The target is an in-plane stress of 0.83 GPa for Al3Ni (Pmmm), with a tolerance of 0.09 GPa. The setting varied is biaxial strain in the (001) plane, and each point is calculated with LDA in GPAW 26.7.0. No settings other than -1.6, -0.8, +0.8 and +1.6 % can be run.

The search begins at -0.8 %, with a result of -1.17 GPa. The value so far is too low. Since more stretching needs more tensile stress, the next run uses +1.6 %, which gives 1.09 GPa.

Since the target falls between the values at -0.8 % and +1.6 %, +0.8 % is tried next and gives 0.87 GPa. This meets the target within the tolerance, which ends the search. Between the runs, interpolation gives about +0.769 % for exactly 0.83 GPa.